Strain along [11-20] under uniaxial stress and the uniaxial stress of ZrRuN2 (R-3m): locating a target value

Exercise: at which strain along [11-20] under uniaxial stress does the uniaxial stress of ZrRuN2 (R-3m) reach 13.36 GPa, within 1.00 GPa? We answer this with calculations using optB88-vdW in VASP. A calculation is possible at -3, -1.5, +1.5 and +3 %, but at no other setting.

At +1.5 %, the first calculation gives 6.48 GPa.

We have a value that is too low. It is known that more stretching needs more tensile stress. This points to +3 % as the next setting. That run gives 12.69 GPa.

That is within the tolerance, and no further run is needed.